This search looked for the strain along [0001] under uniaxial stress that brought the mean nearest-neighbour distance of HfTiCN (R3m) to 2.2199 Å, within 0.0009 Å, using PBE calculations in CP2K 2026.2. Only -1.5, 0, +1.5 and +3 % were available as settings for the runs.

The first run, at 0 %, gave 2.2070 Å.

At this point the result was too low. It is known that stretching a crystal usually moves its atoms apart, so the search moved to +1.5 %. This gave 2.2131 Å.

A linear estimate from the last two runs put the target at about +3.2 %, so the next run was at +3 %, the closest setting available. It gave 2.2195 Å.

This met the target within the tolerance. In all, three runs were made.

Every run mentioned above appears in the table below, in the order it was made.

```
strain (%)	mean nearest-neighbour distance (Å)
0	2.2070
1.5	2.2131
3	2.2195
```